At which biaxial strain in the (001) plane does the mean nearest-neighbour distance of Ru2SiGe (Pmn2_1) reach 2.4670 Å, within 0.0010 Å? Calculations with MACE-MPA-0 in MACE answer this. Runs could be performed at -1, -0.5, 0, +0.5 and +1 % and at no other settings.

The search begins at 0 %, which gives 2.4781 Å. Here the value was too high, and stretching a crystal usually moves its atoms apart. The next setting chosen on that basis was -1 %, giving 2.4667 Å.

Since this is within the tolerance of the target value, the search was complete after two runs. Interpolating between the runs places the exact value of 2.4670 Å at about -0.974 %.